We searched for the biaxial strain in the (001) plane at which Ga3In2Sb5 (I-4m2) had a volume per atom of 31.53 Å³, allowing a deviation of 0.04 Å³. All runs used PBEsol in Quantum ESPRESSO. We could only run calculations at 0, +0.8, +1.6 and +2.4 %, so we limited the search to these settings.

We began with a run at 0 %, which gave 30.80 Å³.

We were too low at this stage. Since stretching a crystal usually gives it more volume, we moved to +1.6 %, on the side that should correct this. That run gave 31.30 Å³.

The last two runs defined a straight line, which met the target at about +2.34 %. We chose +2.4 % as the nearest setting, and it gave 31.51 Å³.

This was within the tolerance, so the search stopped here.